### Selecting among crystals of space group Cm that contain oxygen by minimum optical phonon frequency

Which of 10 crystals of space group Cm that contain oxygen has a minimum optical phonon frequency of 114 cm⁻¹, within 4 cm⁻¹? To answer this, the candidates are calculated one at a time with PBE in the unnamed plane-wave code.

The following table collects known values. It lists the mean nearest-neighbour distance of each candidate, as found in earlier calculations.

```
candidate	mean nearest-neighbour distance (Å)
Zn6Al3GaO12	1.9490
Y2GeSnO7	1.9233
AlGa3O6	1.8520
ScGa3O6	1.9281
In2SiGeO7	1.7743
ScGaO3	1.9410
SiGeN2O	1.7125
GaInO3	1.9628
Al3GaO6	1.8119
Ga3InO6	1.9076
```

For crystals of space group Cm that contain oxygen, a larger mean nearest-neighbour distance mostly goes with a lower minimum optical phonon frequency. The search uses this as a guide. SiGeN2O is the first candidate. Its minimum optical phonon frequency is 203 cm⁻¹. The result is too high. The next candidate is AlGa3O6, with a larger mean nearest-neighbour distance of 1.8520 Å. It gives 112 cm⁻¹. This crystal is the one sought. The search took two runs.